Question: which of 10 crystals with the zinc-blende structure has a lattice parameter a of 4.981 Å, within 0.070 Å? The lattice parameter a is calculated one candidate at a time with B3LYP in VASP. Each candidate's mean atomic mass is known in advance, as follows:

```json
[
  {"candidate": "GaAs", "mean atomic mass (u)": 72.3},
  {"candidate": "BAs", "mean atomic mass (u)": 42.9},
  {"candidate": "BeS", "mean atomic mass (u)": 20.5},
  {"candidate": "GaP", "mean atomic mass (u)": 50.3},
  {"candidate": "GaN", "mean atomic mass (u)": 41.9},
  {"candidate": "SnSe", "mean atomic mass (u)": 98.8},
  {"candidate": "CdTe", "mean atomic mass (u)": 120.0},
  {"candidate": "AuW", "mean atomic mass (u)": 190.4},
  {"candidate": "SiO", "mean atomic mass (u)": 22.0},
  {"candidate": "GaSb", "mean atomic mass (u)": 95.7}
]
```

In earlier results for crystals with the zinc-blende structure, mean atomic mass and lattice parameter a mostly rise together: a higher mean atomic mass goes with a larger lattice parameter a. The next candidate is chosen on that basis.

Run 1, GaAs: 5.769 Å. The result is too high. Moving to a lower mean atomic mass, BeS at 20.5 u gives 4.893 Å. A linear estimate puts the target at a mean atomic mass of about 25.7 u. SiO comes nearest with 22.0 u and yields 5.014 Å. This crystal meets the target within the tolerance. The search stops here.